At which biaxial strain in the (0001) plane does the in-plane stress of GaBN2 (P3m1) reach 5.167 GPa, within 1.000 GPa? Calculations with PBEsol in VASP answer this. The available runs use -2, -1, +1 and +2 %, and nothing lies in between.

The first run, at -2 %, gives -11.515 GPa. At this point the value is too low. The next run uses -1 %, because more stretching needs more tensile stress, and it gives -5.522 GPa. From a straight line through the last two points, the target lies at about +0.8 %. The nearest setting, +1 %, gives 5.075 GPa. With this value inside the tolerance, no further run is needed.